Which of 16 crystals of two elements has a minimum direct gap of 1.194 eV, within 0.100 eV? To answer this, the minimum direct gap was calculated for one candidate at a time with optB88-vdW in VASP. All crystal structures were relaxed beforehand with PBE. Below, the candidates are listed together with their mean atomic mass, which is known beforehand.

| candidate | structure | mean atomic mass (u) |
|---|---|---|
| SiGe | zinc blende | 50.4 |
| TiO2 | Pbca | 26.6 |
| SnC | zinc blende | 65.4 |
| ZrO2 | fluorite | 41.1 |
| SiGe | Pnma | 50.4 |
| WS3 | P-42_1m | 70.0 |
| GeO2 | P3_121 | 34.9 |
| Si3Ge | P2/m | 39.2 |
| Si7Ge5 | P3m1 | 46.6 |
| Ta2O5 | I4/mmm | 63.1 |
| TiO2 | fluorite | 26.6 |
| Ta2O5 | Pbam | 63.1 |
| In2O3 | Ia-3 | 55.5 |
| Nb2O5 | I4/mmm | 38.0 |
| SiSn | R3m | 73.4 |
| SiC | P6_3mc | 20.0 |

For crystals of two elements, earlier results indicate that the minimum direct gap is mostly smaller where the mean atomic mass is higher. This relation was used to choose candidates.

1. The search opens with SiC, whose minimum direct gap comes out at 3.492 eV.
2. As the value is above the target, SiGe (zinc blende) is chosen next for its higher mean atomic mass of 50.4 u, and it gives 1.173 eV.

Hence this crystal is the one being looked for, and no further candidates need to be examined.